Which of 15 crystals of three elements has a band gap of 2.4 eV, within 0.2 eV? Calculations with HSE06@PBE in GPAW are run for one candidate at a time. The atomic positions and cell shapes had been optimised with PBE in advance.

The mean atomic mass of each candidate needs no new calculation. It is given in the table below.

```
candidate	mean atomic mass (u)
AlAsO4 (I-4)	27.65
Mg2PBr (R-3m)	39.87
YInN2 (P4/nmm)	57.94
Tl2SnCl6 (Fm-3m)	82.24
NaNbO3 (cubic perovskite)	32.78
YBiO4 (I4_1/amd)	60.31
RbAgO (I4/mmm)	69.78
HfSO5 (Pnma)	41.51
Mg3CdO4 (P-4m2)	31.17
ZnCdSe2 (I-42d)	83.93
TaNbN2 (Imm2)	75.47
GaBiO3 (P6_3/mmc)	65.34
Cd2Sb2O7 (Fd-3m)	52.76
Na3Ag2Cl5 (C2/m)	46.20
Mg3BeO4 (Cm)	18.24
```

For crystals of three elements, the band gap has mostly decreased as the mean atomic mass increased in earlier results. The choice of the next candidate follows this pattern.

The first candidate is NaNbO3. Its band gap comes out as 3.5 eV. Too high a value calls for a higher mean atomic mass. The candidate Na3Ag2Cl5, with 46.20 u, is calculated next and gives 4.0 eV. With Na3Ag2Cl5, the value moved away from the target instead of toward it. The mean atomic mass does not account for everything. The search is continued. Since the result is too high, a candidate with a higher mean atomic mass is chosen. GaBiO3 has a mean atomic mass of 65.34 u and gives 2.5 eV. This is the crystal that was looked for. No further candidate needs to be examined.